**Finding the biaxial strain in the (0001) plane that gives ZnSiN2 (R3m) a target strain normal to the plane**

To find the biaxial strain in the (0001) plane that brings the strain normal to the plane of ZnSiN2 (R3m) to 1.21 % (within 0.10 %), I ran a series of PET-OMat-S+D3(BJ) calculations with UPET. You can't pick an arbitrary value here. Runs are possible only at -2.4, -1.2, +1.2 and +2.4 %.

A first calculation at +1.2 % comes out at -0.55 %. At this point the result is too low. The physics helps here: a crystal that is stretched in a plane usually gets thinner across it. So -1.2 % is the sensible next step, and it returns 0.60 %.

A linear estimate from the last two runs says about -2.5 %. So the next run is at -2.4 %, the nearest available, giving 1.21 %. That is within the tolerance, so the search stops here.